## Which biaxial strain in the (110) plane sets the in-plane stress of Ti (fcc) to a given value

Calculations with optB88-vdW in SIESTA 5.4.2 were used to find the biaxial strain in the (110) plane at which the in-plane stress of Ti (fcc) is 3.746 GPa, within 0.500 GPa. The setting can only take the values -3, -1.5, +1.5 and +3 %.

At -1.5 % the result is -2.761 GPa. The last value is too low, and more stretching needs more tensile stress. The next setting is therefore +1.5 %, with a result of 2.527 GPa.

The change was in the right direction but too small. A run at +3 % gives 4.834 GPa. The search ends without a setting inside the tolerance. 3.746 GPa lies between the results of the neighbouring settings +1.5 % and +3 %. Of the two, +3 % is closer, with 4.834 GPa. Drawing a straight line between both results gives about +2.3 % at the target.